A screen of crystals that contain tantalum for a chosen density

Which of 12 crystals that contain tantalum has a density of 8.390 g/cm³, within 0.100 g/cm³? We calculate the density one candidate at a time with r2SCAN+rVV10 in VASP. Below, every candidate appears with its known mean atomic mass.

```
candidate           mean atomic mass (u)
ZrTa3Al2C2 (P3m1)                   89.0
TiTaSi3Ge (C222)                    64.3
TaPt2MoSe8 (P-6m2)                 108.2
Ta2Nb2MoC5 (R-3m)                   70.4
Ba2ZrTaO6 (Fm-3m)                   64.3
TaSi2C3 (P3m1)                      45.5
TaGaC2 (R3m)                        68.7
TaSe2 (CdI2 type)                  113.0
TaReSe2S2 (P3m1)                    98.2
TaSi2 (P6_222)                      79.0
HfTaSi2 (P4/mmm)                   103.9
TaPt (CsCl type)                   188.0
```

Among crystals that contain tantalum, a higher mean atomic mass has mostly gone with a higher density in earlier results, and the search uses this as a guide.

1. First up is TaSi2C3: 6.892 g/cm³.
2. With the result too low, we turn to TiTaSi3Ge, which has a higher mean atomic mass (64.3 u). Result: 7.316 g/cm³.
3. A straight line through the last two results puts the target at a mean atomic mass of about 111.9 u. Of the candidates left, TaSe2 comes nearest with 113.0 u, and it gives 8.427 g/cm³.

That matches the target of 8.390 g/cm³, and the search among crystals stops here.